Which of the crystals of space group Cmc2_1 that contain sulfur has the wanted minimum direct gap?

This section looks for a crystal among 14 crystals of space group Cmc2_1 that contain sulfur whose minimum direct gap is 1.60 eV, give or take 0.07 eV. Candidates are calculated one by one with r2SCAN in GPAW. The table below summarizes what earlier calculations give for the formation energy of each candidate.

```
candidate  formation energy (eV/atom)
Cd3SeS2                        -0.798
Mg2HgSe2S                      -1.099
Li2S3                          -0.825
RbKS3                          -0.987
Na2GeS3                        -0.996
Zn2CdS3                        -0.942
Zn3SO2                         -1.379
Mg2PbSe2S                      -1.163
Cd3Se2S                        -0.773
Li2GeS3                        -1.045
Zn3Se2S                        -0.898
Cs2S3                          -1.016
Na2S3                          -0.824
Ag2GeS3                        -0.310
```

The choice is guided by earlier results for crystals of space group Cmc2_1 that contain sulfur: those whose formation energy is higher mostly have a minimum direct gap that is smaller.

We begin with Li2GeS3, whose minimum direct gap comes out as 2.99 eV. That is too high, so we turn to a crystal with a higher formation energy: Ag2GeS3, whose formation energy is -0.310 eV/atom. It gives 1.09 eV. With the result below the target, we try Cd3Se2S, whose formation energy of -0.773 eV/atom is lower. Its result is 1.24 eV. The last result is too low, which points to a crystal with a lower formation energy. For Zn3Se2S, with -0.898 eV/atom, we get 2.20 eV. The last two results, joined by a straight line, suggest a formation energy of about -0.820 eV/atom. The closest remaining match is Na2S3, with -0.824 eV/atom, giving 1.59 eV. That settles it: this is the crystal the search set out to find.